# Matching a wanted maximum zone-centre phonon frequency without LO shift within a set of crystals that contain phosphorus

Calculations with PBEsol in VASP were made one candidate at a time to find which of 12 crystals that contain phosphorus had a maximum zone-centre phonon frequency without LO shift of 862 cm⁻¹, with a tolerance of 20 cm⁻¹.

Previous calculations supplied the mean nearest-neighbour distance of all candidates, which are set out in the following table.

```
candidate,mean nearest-neighbour distance (Å)
Al3PN2 (P3m1),1.99
ScZn2PN4 (I-4),1.81
In4AsP3 (Cm),2.55
GaInAsP (P-4m2),2.47
AlP (rock salt),2.52
Al3As2P (Cmc2_1),2.40
Al4Ga2As5P (P3m1),2.43
LiYInP2 (Pmmm),2.62
Al3PN2 (Imm2),1.97
GaPO4 (I-4),1.59
Ca6SbPN2 (P4/mmm),2.56
GaBiAsP (P3m1),2.51
```

The selection was guided by earlier results for crystals that contain phosphorus, in which the maximum zone-centre phonon frequency without LO shift was mostly lower where the mean nearest-neighbour distance was larger.

For LiYInP2, the first candidate, the maximum zone-centre phonon frequency without LO shift was 408 cm⁻¹.

As the value was below the target, Al3PN2 (Imm2) was calculated next, having a smaller mean nearest-neighbour distance, 1.97 Å. It gave 652 cm⁻¹.

This was too low, so a crystal with a smaller mean nearest-neighbour distance was taken next: GaPO4, whose mean nearest-neighbour distance was 1.59 Å. It gave 1034 cm⁻¹.

By a linear estimate through the last two results, the target lay at a mean nearest-neighbour distance of about 1.76 Å. Of those not yet calculated, ScZn2PN4, at 1.81 Å, came closest. It gave 862 cm⁻¹.

With this, the crystal in question had been found, and the search concluded.